The substitution energy of phosphorus-doped crystals that contain nitrogen and a search for a target value

The task: among 14 phosphorus-doped crystals that contain nitrogen, find one whose substitution energy is 3.129 eV, within 0.100 eV. We run SevenNet-0 in SevenNet 0.13.0 for one crystal at a time. From earlier calculations, each candidate has a known distance to the site's neighbours. The table collects them.

| candidate | crystal structure | defect | mean distance to neighbours (Å) |
|---|---|---|---|
| HfTi4N5 | C2/m | P-doped, cell of 30 atoms | 2.36 |
| TiTaCN | R3m | P-doped, cell of 28 atoms | 2.38 |
| Hf4CN3 | R-3m | P-doped, cell of 32 atoms | 2.45 |
| Hf4CrN5 | I4/m | P-doped, cell of 30 atoms | 2.43 |
| ZrHf3C3N | R3m | P-doped, cell of 32 atoms | 2.46 |
| Zr3CN2 | C2/m | P-doped, cell of 24 atoms | 2.47 |
| GaAlN2 | R3m | P-doped, cell of 28 atoms | 2.27 |
| TaNb2N3 | P-6m2 | P-doped, cell of 24 atoms | 2.41 |
| TaNO | P2_1/c | P-doped, cell of 24 atoms | 2.41 |
| Hf2CN | R-3m | P-doped, cell of 28 atoms | 2.47 |
| HfN | rock salt | P-doped, cell of 32 atoms | 2.41 |
| Hf3Ti2N5 | C2/m | P-doped, cell of 30 atoms | 2.38 |
| Th2SeN2 | I4/mmm | P-doped, cell of 25 atoms | 3.77 |
| ZrN | rock salt | P-doped, cell of 32 atoms | 2.46 |

We can lean on earlier results for phosphorus-doped crystals that contain nitrogen. In those, crystals with a larger distance to the site's neighbours mostly had a lower substitution energy. The choice follows this trend.

We begin with P-doped Hf4CN3 and get 2.683 eV. The result is too low. We move to a smaller distance to the site's neighbours and take P-doped HfTi4N5 (2.36 Å). It gives 3.086 eV. The search is over after two runs: this crystal is the one we were looking for.